**Finding the shear strain between [11-20] and [1-100] that gives HC (P-3m1) the band gap we want**

The question here is at which shear strain between [11-20] and [1-100] the band gap of HC (P-3m1) reaches 3.751 eV, within 0.010 eV. We'll answer it with r2SCAN calculations in Quantum ESPRESSO. All structures had already been relaxed with PBE+D3(BJ) before these calculations. The runs are limited to 0, +1.5, +3 and +4.5 %, with nothing in between.

The first run, at 0 %, gives 3.981 eV. Too high on the first try, and that was at the end of the range, so there is nothing further in that direction. We go to +1.5 %, which comes out at 3.909 eV. A straight line through the last two runs hits the target at about +4.8 %. The nearest setting we can use is +4.5 %, which gives 3.756 eV. That's within the tolerance of the target, so we can stop here.